This search covered 10 crystals that contain iridium and sought a density of 18.61 g/cm³, within 0.20 g/cm³. Each candidate was calculated individually with SOGGA using VASP 6.6.1.

For all candidates, the mean atomic mass was available beforehand and is listed below.

```json
[
  {"candidate": "Al4GaIr5", "structure": "P4/mmm", "mean atomic mass (u)": 114},
  {"candidate": "IrGe", "structure": "Pnma", "mean atomic mass (u)": 132},
  {"candidate": "Ti2Co3PtIr2", "structure": "C2/m", "mean atomic mass (u)": 107},
  {"candidate": "VIr3", "structure": "Cu3Au type", "mean atomic mass (u)": 157},
  {"candidate": "V2Ir3Ru3", "structure": "R-3m", "mean atomic mass (u)": 123},
  {"candidate": "Al4CoNi2Ir", "structure": "Pmmm", "mean atomic mass (u)": 60},
  {"candidate": "Ir3Ru3W2", "structure": "P-6m2", "mean atomic mass (u)": 156},
  {"candidate": "TaIr5", "structure": "C2/m", "mean atomic mass (u)": 190},
  {"candidate": "Ti2Co3Ir3", "structure": "R-3m", "mean atomic mass (u)": 106},
  {"candidate": "IrPb", "structure": "NiAs type", "mean atomic mass (u)": 200}
]
```

Among crystals that contain iridium, a higher mean atomic mass had mostly gone with a higher density in earlier results, and this was used to select the next candidate. We began with TaIr5, which gave 21.94 g/cm³. The value lay above the target, and the search moved to a lower mean atomic mass. The candidate Ir3Ru3W2, with a mean atomic mass of 156 u, gave 18.56 g/cm³. The result met the target of 18.61 g/cm³ within the tolerance, and this crystal was taken as the one sought.